Share of P replaced by N as a means of setting the lattice parameter b of GaP (R-3m)

The question taken up next concerns GaP (R-3m): which share of P replaced by N gives it a lattice parameter b of 3.39 Å, to within 0.03 Å? It is settled by calculations with r2SCAN in the unnamed code. Calculations are available at 0, 16.7, 66.7, 83.3 and 100 % and at no other settings.

Starting at 16.7 % gives a value of 3.74 Å. This is too high. Since a single run does not show in which direction to move, a second run is made at 66.7 %. It gives 3.39 Å. Here the result agrees with the target of 3.39 Å to within the tolerance, and the search closes after two runs.